## Target lattice parameter a of H4C5 (P2_1/c): search over pressure

At which pressure does the lattice parameter a of H4C5 (P2_1/c) reach 7.668 Å, within 0.010 Å? This is determined by calculations with rVV10 in the unnamed plane-wave code. No settings other than 0, 0.5, 1 and 1.5 GPa were considered in the calculations.

The search is started at 0 GPa, where 7.768 Å is obtained.

The next run used 1 GPa, which gave 7.597 Å. This setting was chosen on the side indicated by physics, since pressure usually shortens the lattice parameters and the preceding value was too high.

A linear estimate through the last two results gives about 0.58 GPa. The closest available setting, 0.5 GPa, is used next and yields 7.672 Å.

The deviation from the target is within the tolerance. The search was therefore closed.